# Selection of a crystal with a given shear modulus from a set of crystals that contain silicon

Among 16 crystals that contain silicon, the one with a shear modulus of 109.5 GPa, within 3.0 GPa, is sought. The shear modulus is calculated for one candidate at a time with GFN1-xTB in tblite. For each candidate, the volume per atom has been obtained in earlier calculations. These values are collected in the table below.

| candidate | volume per atom (Å³) |
|---|---|
| Si5Ge6Sn (P3m1) | 23.85 |
| Si2GeSn3 (P3m1) | 27.70 |
| Si2Ge3C5 (Cm) | 12.14 |
| Si5Ge3Sn2 (Cm) | 24.20 |
| Si2Ge2Sn (Cm) | 24.64 |
| Si5GeSn2 (Cm) | 24.30 |
| SiGe (P-6m2) | 23.18 |
| Si5GeSn2 (R3m) | 24.57 |
| GeSiC2 (P4/mmm) | 9.86 |
| SiGe9Sn2 (Cm) | 25.22 |
| Si3Sn (C2/m) | 23.90 |
| Si10GeSn4C (Pm) | 21.84 |
| ZrSi5N8 (Pm) | 12.01 |
| SiGe7 (P3m1) | 24.03 |
| Si8Ge3Sn (Cm) | 23.25 |
| TiSi3C4 (R3m) | 11.28 |

Earlier results for crystals that contain silicon show that those with a larger volume per atom mostly have a lower shear modulus. This was used to guide the choice of candidates.

1. The first candidate is Si5Ge3Sn2, for which a shear modulus of 35.0 GPa is obtained.
2. As the value falls short of the target, a candidate with a smaller volume per atom is chosen, namely Si2Ge3C5 (12.14 Å³), which yields 111.3 GPa.

This crystal is thus the one sought, and no further candidates were calculated. In total, two runs were made.